Goal: a minimum direct gap of 1.10 eV (tolerance 0.02 eV) for WTeSe (single layer), by adjusting the biaxial strain in its plane. Method: revPBE in FLEUR MaX-R8.1. All structures used here had first been relaxed with PBEsol. Only the settings -2.4, -1.2, 0, +1.2 and +2.4 % are open to me for calculations.

The first run, at 0 %, gave 1.27 eV. With the value too high and only one run done, I chose +1.2 % as a probe. It gave 1.17 eV.

The linear estimate from the two latest runs is +2.0 %. Taking the nearest setting, +2.4 %, I obtained 1.05 eV. This search stops without a setting that meets the tolerance. The target of 1.10 eV falls between the results of the adjacent settings +1.2 % and +2.4 %, and neither is close enough. The best available is +2.4 %, which gave 1.05 eV. A linear estimate between them places the target at about +1.9 %.